This search asks which of 9 crystals of space group R-3m that contain nitrogen has an elastic constant C11 of 319.6 GPa, within 10.0 GPa. We calculate the elastic constant C11 with HSE06 in the unnamed plane-wave code, one candidate at a time. The following table lists the formation energy for each candidate, taken from earlier calculations.

| candidate | formation energy (eV/atom) |
|---|---|
| Ti3N2 | −1.6156 |
| Al4GaN5 | −1.0934 |
| Sc4GaN5 | −1.6783 |
| Hf2AlN | −1.0604 |
| MgSn3C4N8 | 0.1051 |
| GaIn4N5 | 0.2485 |
| Nb2AlN | −0.6773 |
| MgZn3C4N8 | −0.1768 |
| Ca3MgC4N8 | −0.8250 |

In earlier results, crystals of space group R-3m that contain nitrogen whose formation energy is higher mostly show an elastic constant C11 that is lower. The choice of candidates relies on this.

1. Ca3MgC4N8 comes first and gives an elastic constant C11 of 111.6 GPa.
2. To raise the value, the next candidate is Ti3N2, with a lower formation energy of −1.6156 eV/atom. It gives 471.7 GPa.
3. A linear estimate through the last two results gives a formation energy of about −1.2817 eV/atom for the target. Al4GaN5, at −1.0934 eV/atom, comes closest among those left and yields 630.3 GPa.
4. With Al4GaN5, the value moves away from the target, which shows that the formation energy is not the only factor at work. Since the value is too high, we move to a higher formation energy and calculate Hf2AlN (−1.0604 eV/atom), which yields 317.0 GPa.

That matches the target of 319.6 GPa within the tolerance, and the search ends after four runs.